**Choice of share of Zr replaced by Hf for a target formation energy in ScZr3N (Cmcm)**

We look for the share of Zr replaced by Hf at which ScZr3N (Cmcm) has a formation energy of −0.7970 eV/atom, within 0.0020 eV/atom. The runs use PBE in SIESTA. Only the following settings are available for calculation: 0, 33.3, 66.7, 83.3 and 100 %.

A first calculation at 83.3 % returns −0.7851 eV/atom. The value lies above the target. With only one run, the direction is unknown, so 66.7 % is tried next. It yields −0.7975 eV/atom. The deviation from the target −0.7970 eV/atom is within the tolerance. The search ends here. By interpolation between the runs, −0.7970 eV/atom lies at about 67.4 %.